Which of 10 crystals that contain calcium has a maximum zone-centre phonon frequency without LO shift of 333.44 cm⁻¹, within 20.00 cm⁻¹? We calculate the maximum zone-centre phonon frequency without LO shift with MACE-MPA-0 in MACE 0.3.16, one candidate at a time. The mean atomic mass is already known for each candidate. The table lists it.

| candidate | structure | mean atomic mass (u) |
|---|---|---|
| CaLiNbPbO6 | F-43m | 44.3 |
| Ca2ScNbO6 | Pmm2 | 31.4 |
| Ca2ZnCdO4 | Pmm2 | 40.2 |
| CaZnO2 | R3m | 34.4 |
| Ba2Ca2ZnPd3O8 | P4/mmm | 54.2 |
| CaZn2HgS4 | P3m1 | 62.5 |
| CaCdAsI | Pmm2 | 88.6 |
| CaZn3Te4 | Amm2 | 93.3 |
| CaZrIr6Si4 | P6/mmm | 116.4 |
| CaRu2PbO6 | R3m | 54.5 |

We use a trend from earlier results. In crystals that contain calcium, the maximum zone-centre phonon frequency without LO shift is mostly lower when the mean atomic mass is higher.

First candidate: CaCdAsI. Result: 248.61 cm⁻¹. This is too low. So the next crystal should have a lower mean atomic mass. We take CaZn2HgS4, with mean atomic mass 62.5 u. It gives 337.50 cm⁻¹. That matches the target. The search stops here.